The target is a melting point of 1140 K for PbTe (rock salt), within 3 K. The setting to vary is the pressure. Each run uses PBEsol in VASP. Melting was simulated with a machine-learned potential, and the result corrected to PBEsol. The choice of setting is limited to 0, 0.5, 1, 1.5 and 2 GPa.

The first run is at 2 GPa. It gives 1209 K. The first run sat at an end of the range. Its value was too high. So only the settings on one side are left. We try 1.5 GPa next and get 1191 K. A linear estimate from the last two runs gives about 0.08 GPa. The closest setting we can use is 0 GPa. The result is 1141 K. The value lies within the tolerance, so we stop.

All runs described above are listed here in order.

```
pressure (GPa),melting point (K)
2,1209
1.5,1191
0,1141
```